Finding the pressure at which CoIrGe (P6_3/mmc) reaches a wanted mean nearest-neighbour distance

Using VASP with PBEsol, we search for the pressure at which the mean nearest-neighbour distance of CoIrGe (P6_3/mmc) equals 2.4301 Å, allowing 0.0020 Å. Runs can be performed at 0, 3, 6 and 12 GPa, but not at any intermediate setting.

At 0 GPa, the first result is 2.4477 Å. The value we have is too high, and pressure usually brings the atoms closer together. This places the next run at 6 GPa, which returns 2.4300 Å. This lies within the tolerance, which completes the search.